The task is to find, among 12 crystals that contain titanium, one whose maximum zone-centre phonon frequency without LO shift is 655.66 cm⁻¹ within 3.00 cm⁻¹. The maximum zone-centre phonon frequency without LO shift comes from PBE+D3(BJ) calculations in the unnamed code, run for one candidate at a time.

The volume per atom of each candidate is already known from earlier calculations:

```
candidate           volume per atom (Å³)
Zr3TiSe4S4 (P3m1)                   22.2
ZrHf2TiS8 (P2/m)                    20.9
TiS2 (CdI2 type)                    18.0
TiSnSe4 (P2/m)                      23.4
TiBiO3 (R-3)                        13.5
Ti2Cd2P3Cl3 (C2/m)                  20.4
TiSnSe3S (Pm)                       22.9
HfTiSe2S2 (P2/m)                    21.2
TiSnS4 (P2/m)                       20.5
TiTaSe4 (P-6m2)                     20.6
Hf3TiSe4S4 (P3m1)                   22.1
Ti2SeS3 (P3m1)                      18.7
```

The choice follows a trend seen in earlier results for crystals that contain titanium: those with a larger volume per atom mostly have a lower maximum zone-centre phonon frequency without LO shift.

For Ti2SeS3, the first candidate, the result is 391.71 cm⁻¹. To bring the value up, the next candidate has a smaller volume per atom: TiBiO3 (13.5 Å³). The result is 655.83 cm⁻¹. With this result inside the tolerance, the search is complete after two runs.